The aim is to find, among 14 cadmium-doped crystals, one with a maximum gap near the Fermi level of 4.5 eV (tolerance 0.1 eV). Candidates are calculated one by one using PBEsol in GPAW 26.7.0.

For each candidate, the change in volume per atom is already known from earlier calculations and is given here.

```
candidate  crystal structure                                                             defect  change in volume (%)
ZnTe             zinc blende                                         Cd-doped, cell of 32 atoms                  1.25
Ga2TeS2               I4_1md                                         Cd-doped, cell of 30 atoms                  1.44
Ga2HgS4                  I-4                                         Cd-doped, cell of 35 atoms                 -0.13
Zn2TeSe                P-4m2                                         Cd-doped, cell of 32 atoms                  1.33
Zn4HgTe5                 I-4                                         Cd-doped, cell of 40 atoms                 -0.07
LaYAl2O6                 R32                                         Cd-doped, cell of 40 atoms                  4.07
Al4C3                   R-3m                                         Cd-doped, cell of 28 atoms                  2.29
ZnSnO3                   R-3                                         Cd-doped, cell of 40 atoms                  1.68
Al2AsP                   R3m                                         Cd-doped, cell of 28 atoms                  1.10
Al2InP3                 P3m1                                         Cd-doped, cell of 24 atoms                 -0.54
LiAlH4                 P-43m                                         Cd-doped, cell of 48 atoms                  1.16
Al2BP3                  P3m1                                         Cd-doped, cell of 24 atoms                  0.73
GaAs                   I-4m2  Cd-doped, −3% biaxial strain in the (001) plane, cell of 32 atoms                  0.79
AlN              zinc blende                                         Cd-doped, cell of 32 atoms                  2.59
```

Among cadmium-doped crystals, a larger change in volume per atom has mostly gone with a larger maximum gap near the Fermi level in earlier results. The search used this as a guide.

The first candidate is Cd-doped ZnTe, with a maximum gap near the Fermi level of 1.2 eV. The value is below the target, so Cd-doped LaYAl2O6 is chosen for its larger change in volume per atom of 4.07 %. Its result is 4.4 eV. This crystal meets the target within the tolerance, and the search finished after two runs.